This entry determines, by AM05 calculations in Quantum ESPRESSO 7.5, the share of Ni replaced by Pt at which Ni (fcc) attains a net spin moment per atom of 0.63 μB within 0.01 μB. The structures used here had been relaxed beforehand with PBEsol, not with the method of the calculations themselves. Only the settings 0, 25, 50 and 75 % are open to calculation.

The run at 75 % comes first and gives 0.24 μB.

The first run used a setting at one end of the available range, and its result was too low. Only the settings on one side of it are left, so I run 50 % next. It gives 0.54 μB.

I keep going the same way, to 25 %, since the last step did not go far enough. It yields 0.63 μB.

This is within the tolerance, so I stop here.

The table below gathers every run from this entry, in the order I carried them out.

```
share replaced (%)  net moment per atom (μB)
75                                      0.24
50                                      0.54
25                                      0.63
```